The question is which of 12 crystals of space group R-3m reaches a maximum zone-centre phonon frequency without LO shift of 152 cm⁻¹, within 10 cm⁻¹. Each candidate is calculated in turn, with PBEsol in VASP. The mean nearest-neighbour distance of every candidate is known from earlier calculations:

\begin{tabular}{lr}
\hline
candidate & mean nearest-neighbour distance (Å) \\
\hline
LiYTe2 & 3.0030 \\
Ag2Ge2O3 & 2.0842 \\
KGaO2 & 2.1936 \\
KPt2S3 & 2.4871 \\
Li3In2 & 2.8170 \\
Sr2AsBr & 3.1107 \\
Ba2BrN & 2.9479 \\
Ni3Pb2S2 & 2.3363 \\
Mg2ZnCdS4 & 2.5821 \\
Ca2SbI & 3.1449 \\
Ta2Al3Cu & 2.6031 \\
AuIrSe2 & 2.4281 \\
\hline
\end{tabular}

Among crystals of space group R-3m, a larger mean nearest-neighbour distance mostly goes with a lower maximum zone-centre phonon frequency without LO shift, according to earlier results. We use this to choose the next candidate.

First candidate: Ba2BrN. Its maximum zone-centre phonon frequency without LO shift comes out at 347 cm⁻¹. The result is too high. Next is a crystal with a larger mean nearest-neighbour distance: Sr2AsBr, with 3.1107 Å. It gives 158 cm⁻¹. This is the crystal we were looking for. No further candidate is needed.